This section looks for the pressure that gives TiN (rock salt) a maximum zone-centre phonon frequency without LO shift of 576 cm⁻¹, allowing a tolerance of 2 cm⁻¹. The calculations were carried out with PBEsol in VASP 6.6.1. Only a fixed set of settings was available for the calculations, namely 0, 3, 6, 9 and 12 GPa, so the answer has to be one of these.

I started at 0 GPa, which gives 535 cm⁻¹.

The first run used the setting at one end of the available range, and the value it gave was too low. This meant that only the settings on one side of it were left to try, so the next run used 3 GPa, which gave 546 cm⁻¹.

A linear estimate based on the last two runs gives about 11.2 GPa. The nearest available setting is 12 GPa, and there the result is 576 cm⁻¹.

This is within the tolerance, so the search ended here.

All the calculations mentioned so far are collected in the table below, in chronological order.

```
pressure (GPa)  max. phonon at Γ, no LO shift (cm⁻¹)
0                                                535
3                                                546
12                                               576
```